## Which share of Ga replaced by In brings GaTe (single layer) to the wanted film height?

We calculate the film height of GaTe (single layer) with r2SCAN in VASP at several values of the share of Ga replaced by In, and stop when it reaches 5.45 Å within 0.03 Å. At present the workflow accepts just the settings 0, 33.3, 50, 83.3 and 100 %.

We start at 33.3 % and get 5.15 Å.

We are below the target, but one result cannot show the direction. A second run at 83.3 % gives 5.44 Å.

The result matches 5.45 Å within the tolerance, and the search stops after two runs.